A maximum zone-centre phonon frequency without LO shift of 687 cm⁻¹, within 20 cm⁻¹, is wanted from one of 11 crystals of space group P6_3/mcm. Calculations with PET-OMat-S in UPET test the candidates one after another.

The table below shows the bulk modulus of each candidate, as found in earlier calculations.

| candidate | bulk modulus (GPa) |
|---|---|
| Th5Sn3 | 69.4 |
| W5Ge3 | 215.6 |
| Zr3Ti2Ge3 | 122.2 |
| Zr3W2Si3 | 169.0 |
| Mn5Sn3 | 61.0 |
| Ta5P6 | 102.7 |
| Zr3C2N | 225.5 |
| Nb5C6 | 235.2 |
| Hf3Ga3Mo2 | 142.3 |
| Mn5Ga3 | 75.5 |
| La5Pb3Br | 46.9 |

Among crystals of space group P6_3/mcm, those with a higher bulk modulus mostly have a higher maximum zone-centre phonon frequency without LO shift, according to earlier results. The search follows this.

First comes Mn5Sn3, with a result of 261 cm⁻¹. That is too low. So we take a crystal with a higher bulk modulus: Nb5C6, at 235.2 GPa. It gives 678 cm⁻¹. The target was 687 cm⁻¹, and this crystal meets it. We stop after two runs.